Screening crystals of space group C222_1 for a given minimum direct gap

Among 12 crystals of space group C222_1, one is sought whose minimum direct gap equals 0.6 eV within 0.1 eV. Each candidate is calculated in turn with PBE in GPAW 26.7.0. Before these calculations, the structures had been relaxed with PBEsol.

For all candidates, the mean atomic mass is available in advance, as shown below.

| candidate | mean atomic mass (u) |
|---|---|
| Na2ZnSiO4 | 25.4 |
| GaPO4 | 27.4 |
| GeO2 | 34.9 |
| Y3TaO7 | 50.9 |
| CsCuI3 | 115.4 |
| Ga2InN3 | 49.4 |
| Na2ZnGeO4 | 31.0 |
| Ga2InP3 | 57.9 |
| Ga2InAs3 | 79.8 |
| Na2ZnSnO4 | 36.8 |
| AlGaInAs3 | 72.7 |
| CsCuBr3 | 87.2 |

For crystals of space group C222_1, earlier results show a general trend: where the mean atomic mass is higher, the minimum direct gap is mostly smaller. This trend guides the choice.

The search begins with Na2ZnSiO4, and the calculation gives 3.4 eV.

The value exceeds the target. The next choice is AlGaInAs3, which has a higher mean atomic mass of 72.7 u, and the calculation gives 0.6 eV.

Since this result is within the tolerance of the target value, the search among the candidates is complete.